We sought the strain along [110] under uniaxial stress at which the minimum direct gap of Zr2SiGeO8 (I-4) reached 4.016 eV to within 0.020 eV, using PBE calculations in VASP. The available runs covered -2.4, -1.2, 0, +1.2 and +2.4 % and no other settings.

Starting at 0 %, we obtained 4.133 eV. Too high, with no direction known from one run: the next run was at -1.2 % and gave 4.173 eV. A linear estimate from the last two runs put the target near +3.5 %, so we ran at +2.4 %, the closest setting available. It gave 3.972 eV. A straight line through the last two runs reached the target at about +1.6 %. The nearest available setting was +1.2 %, which gave 4.055 eV. The search ended without a match. +1.2 % and +2.4 % were adjacent settings whose results bracketed 4.016 eV, yet both fell outside the tolerance. +1.2 % came closest with 4.055 eV. Linear interpolation put the target at roughly +1.8 %.